### Pressure and the lattice parameter c of TiAlW (P-6m2)

The target was a lattice parameter c of 2.668 Å, within 0.002 Å, for TiAlW (P-6m2), to be reached by choosing the pressure. The calculations were done with RPBE in VASP. Runs were possible only at 0, 2.5, 5 and 7.5 GPa.

The starting point was 5 GPa, where the value came out as 2.680 Å. The value so far was too high. Since pressure usually shortens the lattice parameters, the next run used 7.5 GPa, which gave 2.667 Å. With 2.667 Å at 7.5 GPa, the target was met and the search stopped after two runs. An interpolation between the results placed exactly 2.668 Å at about 7.31 GPa.